### Search among crystals of space group C2/m that contain nitrogen for a given Young's modulus

The question is which of 10 crystals of space group C2/m that contain nitrogen reaches a Young's modulus of 355.19 GPa, with a tolerance of 3.00 GPa. Candidates are calculated individually with PBE in VASP 6.6.1. The following values of the formation energy come from earlier calculations on the candidates.

```
candidate,formation energy (eV/atom)
YSc5N6,-1.8524
Sc4AlInN6,-1.3529
Al2GaIn3N6,-0.1347
Sc2AlN3,-1.5855
Sc5GaN6,-1.5661
Sc5AlN6,-1.7411
Sc5InN6,-1.5215
YSc2In2N5,-0.9532
Sc3AlGa2N6,-1.1045
YSc4N5,-1.8441
```

The candidates are crystals of space group C2/m that contain nitrogen. For such crystals of space group C2/m that contain nitrogen, earlier results link a higher formation energy with a lower Young's modulus in most cases. The choice relies on this link.

1. For the first candidate, Sc5AlN6, the Young's modulus comes out as 362.67 GPa.
2. The result is too high, so the next candidate has a higher formation energy: Sc2AlN3, at −1.5855 eV/atom. It gives 355.19 GPa.

This crystal meets the target, which ends the search.